## Tuning the volume per atom of MnPd (C2/m) through the pressure

The aim is to find the pressure at which MnPd (C2/m) has a volume per atom of 13.111 Å³, to within 0.050 Å³. Each run uses PBEsol in VASP. Results can be obtained at 0, 3, 6 and 12 GPa, but not at intermediate settings.

Starting at 6 GPa, the calculation returns 13.522 Å³.

So far the result is too high. It is known that pressure lowers the volume per atom. The search therefore moves to 12 GPa, which gives 13.095 Å³.

The result of 13.095 Å³ at 12 GPa lies within the tolerance. The search ends after two runs.